The substitution energy of gallium-doped crystals: a search for a wanted value

Which of these 9 gallium-doped crystals has a substitution energy of 3.5 eV, within 0.1 eV? To find out, we calculate the substitution energy candidate by candidate, with PBE in Quantum ESPRESSO 7.5.

From earlier calculations, the change in volume per atom of each candidate is already known. The values are listed below.

```
candidate  crystal structure                                                                defect  change in volume (%)
Si7Ge5                  P3m1                                            Ga-doped, cell of 36 atoms                  0.41
AlCuRu          half-Heusler                                            Ga-doped, cell of 24 atoms                  0.04
Sc2Si2O7                C2/m                                            Ga-doped, cell of 33 atoms                  2.55
ZnSiN2                   R3m  Ga-doped, −1.6% biaxial strain in the (0001) plane, cell of 28 atoms                  0.58
ZnHgTeS                 Pmm2                                            Ga-doped, cell of 32 atoms                  0.96
Si5GeN8                  I-4                                            Ga-doped, cell of 28 atoms                  2.25
Si2PbC3                 Imm2                                            Ga-doped, cell of 30 atoms                  1.40
SiC                   P6_3mc                                            Ga-doped, cell of 32 atoms                  1.26
SiSnC2                 I-42d                                            Ga-doped, cell of 32 atoms                 -1.36
```

The choice is guided by what earlier results show for gallium-doped crystals. Within this group, a larger change in volume per atom mostly comes with a higher substitution energy.

We start the search with Ga-doped ZnSiN2 and obtain 1.0 eV. Since the value is too low, the next candidate should have a larger change in volume per atom. We take Ga-doped Si5GeN8, with 2.25 %, which gives 3.0 eV. The result is below the target. We therefore choose a candidate with a larger change in volume per atom, namely Ga-doped Sc2Si2O7 at 2.55 %, and obtain 5.6 eV. So the search ends without a match. Taking the results so far together with the rule that guided the search, the crystal we want should have a change in volume per atom between 2.25 % and 2.55 %, yet none of the candidates we have not tried falls in that range. The closest we came was Ga-doped Si5GeN8, at 3.0 eV.